**Locating a wanted volume per atom among crystals of space group Imm2 that contain phosphorus**

Among 9 crystals of space group Imm2 that contain phosphorus, one with a volume per atom of 24.8 Å³ within 0.5 Å³ is the goal. We compute the volume per atom candidate by candidate with GFN1-xTB in tblite 0.8.0.

For every candidate, the mean atomic mass is available beforehand and appears in the table below.

| candidate | mean atomic mass (u) |
|---|---|
| B3As2P | 35.5 |
| Al4GaAs2P3 | 42.0 |
| Ga2In3As2P3 | 72.7 |
| In5SbAs2P2 | 90.8 |
| AlGa2AsP2 | 50.5 |
| Ga2InAs2P | 72.5 |
| AlB3PN3 | 16.6 |
| B3P2N | 18.1 |
| AlGa2P3 | 43.2 |

The choice follows a trend from earlier results for crystals of space group Imm2 that contain phosphorus: those with a higher mean atomic mass mostly have a larger volume per atom.

The search starts with In5SbAs2P2, whose volume per atom comes out at 28.5 Å³. To bring the result down, the next candidate is Ga2In3As2P3, whose mean atomic mass of 72.7 u is lower. It gives 24.8 Å³. The result for Ga2In3As2P3, 24.8 Å³, meets the target, so the search stops after two runs.